Finding the strain along [0001] under uniaxial stress that gives Bi3Se4 (R-3m) its target density

Task for Bi3Se4 (R-3m): tune the strain along [0001] under uniaxial stress until the density hits 7.72 g/cm³, within 0.01 g/cm³. All runs use rev-vdW-DF2 in VASP. The only settings we can calculate are -2, -1, 0, +1 and +2 %.

At 0 % the calculation returns 7.68 g/cm³. We know that stretching a crystal usually lowers its density. With the value too low, the next setting is -2 %, and it returns 7.75 g/cm³. Drawing a straight line through the last two points puts the target near -1.1 %. At -1 %, the nearest option, we obtain 7.72 g/cm³. That lies close enough to 7.72 g/cm³, and the search ends after three runs.